**The electron affinity of films with (100) faces that contain sulfur: a targeted search**

Which of 13 films with (100) faces that contain sulfur has an electron affinity of 3.72 eV, within 0.05 eV? The electron affinity was calculated for one candidate at a time with r2SCAN in VASP. Values of the band gap from earlier calculations are available for all candidates and are shown in the table.

```
candidate       crystal structure    film  band gap (eV)
CdBiS2Br(100)                C2/m  13.3 Å          1.167
Cs2S3(100)                 Cmc2_1  11.4 Å          1.800
Pb4TeSeS2(100)               C2/m  14.1 Å          1.448
ZnCd2S3(100)                   C2   6.0 Å          2.364
ZrSiS(100)                 P4/nmm   7.0 Å          0.153
Cd5SeS4(100)                 Imm2   8.3 Å          2.026
Zn5SeS4(100)                 Imm2   3.8 Å          3.265
Zn2CdSeS2(100)              I-4m2   7.9 Å          2.289
Cd3Se2S(100)                I-4m2   4.3 Å          2.287
Zn4TeSe2S(100)              I-42m   8.5 Å          0.850
InCd2CuS4(100)              I-42m   8.5 Å          1.149
CdHgS2(100)                Pmn2_1   4.2 Å          2.206
BaLi2GeS4(100)              I-42m  13.4 Å          2.609
```

In earlier results for films with (100) faces that contain sulfur, crystals with a larger band gap have mostly shown a smaller electron affinity. This observation is used to choose among the candidates.

A first calculation on Zn5SeS4(100) yields 3.01 eV. The next candidate is CdHgS2(100), selected for its smaller band gap of 2.206 eV, since the previous value was too low. Its result is 3.93 eV. The last two results define a straight line. It reaches the target at a band gap of about 2.448 eV. Among those left, ZnCd2S3(100) is closest, at 2.364 eV, and gives 3.85 eV. As the result exceeds the target, the search moves to a larger band gap. The next candidate, BaLi2GeS4(100) (2.609 eV), yields 3.74 eV. This crystal meets the target within the tolerance and is the one sought.